The aim here is to find the biaxial strain in the (010) plane that gives Bi2Se3 (Pnma) a band gap of 0.59 eV, within 0.01 eV. All runs use PBE+D3(BJ), in VASP 6.6.1. The calculations cover only the settings -4.5, -3, -1.5 and 0 %.

The search starts at 0 %. This gives 0.87 eV. Too high a result at the end of the range leaves only one direction open. The first run gave such a result. The next run therefore uses −3 %. It yields 0.70 eV. A straight line through the last two points crosses the target at about −4.9 %. The run at −4.5 %, the nearest setting, gives 0.59 eV. That is within the tolerance, so no further run is needed.

The table that follows summarises the runs. Their order is the order of calculation.

| strain (%) | band gap (eV) |
|---|---|
| 0 | 0.87 |
| −3 | 0.70 |
| −4.5 | 0.59 |